The aim is to find the biaxial strain in the (0001) plane that brings the density of MoSe2 (P6_3/mmc) to 7.31 g/cm³, within 0.02 g/cm³. Each run is a CHGNet 0.3.0+D3(BJ) calculation in the chgnet package. For reference, the available settings are -2.4, -1.2, 0, +1.2 and +2.4 %, and no others.

We begin at 0 %, which gives 7.10 g/cm³. A value that is too low calls for a change of setting, and stretching a crystal usually lowers its density. The next choice is -2.4 %, with a result of 7.31 g/cm³. This lies within the tolerance, so the search ends after two runs.